For MgF2 (rutile), the pressure is sought that gives a volume per atom of 10.421 Å³, with a tolerance of 0.040 Å³. All runs use r2SCAN in VASP. The available settings are limited to 0, 2.5, 5 and 10 GPa, and each run uses one of these.

Run 1, at 10 GPa, gives 9.933 Å³.

The current result is too low. It is known that pressure lowers the volume per atom, so the search moves to 5 GPa, where the value is 10.290 Å³.

The last two runs, joined by a straight line, place the target at about 3.2 GPa. At 2.5 GPa, the nearest setting available, the result is 10.498 Å³.

The search ends without a match. Settings 2.5 GPa and 5 GPa are adjacent, and their results bracket the target of 10.421 Å³, yet both fall outside the tolerance. The closest is 2.5 GPa, giving 10.498 Å³. Linear interpolation between them places the target at about 3.4 GPa.